Which of 11 crystals that contain germanium has a band gap of 2.388 eV, within 0.200 eV? We calculate the band gap one candidate at a time with PBE0@PBE in GPAW. Before these calculations, PBEsol relaxes all crystal structures. We already know the mean atomic mass of all candidates, as the following table shows.

| candidate | structure | mean atomic mass (u) |
|---|---|---|
| Si3Ge7 | Imm2 | 59 |
| SiGeO4 | P321 | 27 |
| ZnGeP2 | I-42d | 50 |
| Si3Ge | Imm2 | 39 |
| GeCS4 | I-4 | 35 |
| Mg2GeSnO6 | Cm | 34 |
| SiGeO4 | C222_1 | 27 |
| GeO2 | I4_1/amd | 35 |
| Si7Ge8Sn | P-4m2 | 56 |
| MgGeO3 | Cmcm | 29 |
| Zn4SiGe2SnN8 | P1 | 42 |

Earlier results for crystals that contain germanium show that those with a higher mean atomic mass mostly have a smaller band gap, and this guides the choice. First we calculate GeCS4 and obtain 3.391 eV. The last value lies above the target, so the next candidate needs a higher mean atomic mass. We choose Zn4SiGe2SnN8 (42 u), which gives 3.740 eV. The result for Zn4SiGe2SnN8 moves away from the target, against the rule of thumb, so mean atomic mass does not decide everything. We continue the search. To bring the value down, we take ZnGeP2, a crystal with a higher mean atomic mass of 50 u. The result is 2.487 eV. This crystal is the one the search looks for, so it ends here.